Calculations with PBE in Quantum ESPRESSO are used to find the share of In replaced by Zn at which the lattice parameter a of In4Sb3P (P-43m) comes to 6.471 Å, to within 0.007 Å. Calculations are available only at 0, 6.25, 12.5 and 25 %.

At 12.5 %, the starting point, the calculation gives 6.396 Å. Since the result falls short of the target and the direction of the dependence is not yet known, a further run follows at 0 %. The result there is 6.471 Å. This lies within the tolerance, and no further runs are required.